We calculate the density of 12 crystals with the rock-salt structure one by one with MACE-MPA-0 in MACE 0.3.16 until one lands within 0.3 g/cm³ of 5.5 g/cm³. The following table gives the mean atomic mass of every candidate.

```
candidate,mean atomic mass (u)
RbH,43.24
MoC,53.98
LiC,9.48
DyBi,185.74
FeN,34.93
YSe,83.94
CrC,32.00
NaH,12.00
CaS,36.07
InS,73.44
SnC,65.36
GaN,41.87
```

The choice draws on earlier results for crystals with the rock-salt structure: where the mean atomic mass is higher, the density is mostly higher as well.

Starting with CaS, we obtain 2.6 g/cm³.

To raise the value, we pick a crystal with a higher mean atomic mass, YSe at 83.94 u. It gives 5.8 g/cm³.

This crystal satisfies the target of 5.5 g/cm³ within the tolerance, and the search closes after two runs.